Which strain along [100] under uniaxial stress gives K2MnS2 (Ibam) a transverse strain of 0.497 %? The tolerance is 0.050 %. Runs with r2SCAN in VASP 6.6.1 settle this. Each run must use one of the settings -1.5, -0.75, +0.75 and +1.5 %.

At +0.75 % the result is −0.252 %. The result up to now is too low. The relevant fact is that a crystal that is stretched in one direction usually shrinks across it. This points toward −0.75 %. At −0.75 % the value is 0.254 %. The last two runs define a straight line. It meets the target at about −1.47 %. At −1.5 %, the nearest setting, the value is 0.512 %. This value counts as a match for the target of 0.497 %. The search ends here.